Screening crystals that contain tantalum for a target mean nearest-neighbour distance

The aim is to find which of 11 crystals that contain tantalum has a mean nearest-neighbour distance of 2.25 Å, within 0.03 Å. The mean nearest-neighbour distance is calculated for one candidate at a time with PBE in CP2K 2026.2. Each candidate's mean atomic mass is known beforehand and is given in the table below.

| candidate | structure | mean atomic mass (u) |
|---|---|---|
| Ti2TaC3 | P-6m2 | 52 |
| TaSi3Ge4 | P-43m | 69 |
| TaWGe4 | P4/mmm | 109 |
| TaAlCoRh | P4mm | 92 |
| TaInPb2O6 | P4/mmm | 81 |
| Ca2LaTaO6 | I4/m | 50 |
| Ti4TaNbAl9Mo | Pmmm | 50 |
| ScTaGe3Pb | C2 | 108 |
| ScTaPb4 | F222 | 176 |
| TiTaCrC | P-3m1 | 73 |
| Ba2TaSnO6 | Fm-3m | 67 |

Among crystals that contain tantalum, a higher mean atomic mass has mostly gone with a larger mean nearest-neighbour distance in earlier results. The choice of candidates follows this trend.

Starting with Ca2LaTaO6, the result is 2.13 Å.

Since the value is below the target, a crystal with a higher mean atomic mass is chosen next. This is TaSi3Ge4 (69 u), which gives 2.47 Å.

Fitting a straight line to the last two points gives a target mean atomic mass near 57 u. Ti2TaC3, with 52 u, is the nearest candidate left and gives 2.11 Å.

Joining the two most recent results by a straight line indicates a mean atomic mass of about 59 u. Among those left, Ba2TaSnO6 (67 u) lies nearest and gives 2.23 Å.

This crystal meets the target, which ends the search.